Finding a target maximum zone-centre phonon frequency without LO shift within crystals that contain cobalt

Among 11 crystals that contain cobalt, we look for a maximum zone-centre phonon frequency without LO shift of 226.0 cm⁻¹, allowing a tolerance of 8.0 cm⁻¹. The maximum zone-centre phonon frequency without LO shift is computed with r2SCAN in VASP 6.6.1, one candidate at a time.

The bulk modulus of each candidate is known from earlier calculations and is listed in the following table.

| candidate | structure | bulk modulus (GPa) |
|---|---|---|
| MnCo2Ge | Heusler | 211.73 |
| CoGe2 | fluorite | 138.24 |
| CoSi | CsCl type | 219.19 |
| Co3PtSi4 | R3 | 236.52 |
| ZrCo2 | cubic Laves | 201.08 |
| CoSi | P2_13 | 247.37 |
| FeCo | CsCl type | 199.43 |
| CoNi3 | Cu3Au type | 225.39 |
| CoSi | C2/m | 237.26 |
| GaCo | CsCl type | 202.06 |
| Co3PdSi4 | R3 | 224.10 |

Among crystals that contain cobalt, a higher bulk modulus has mostly gone together with a higher maximum zone-centre phonon frequency without LO shift in earlier results, and the choice of candidates is guided by this.

A first calculation for CoSi (P2_13) yields 445.7 cm⁻¹. The value exceeds the target, so we turn to a lower bulk modulus and calculate CoGe2 (138.24 GPa), which yields 224.5 cm⁻¹. This crystal is therefore the one that was sought, and the search ends after two runs.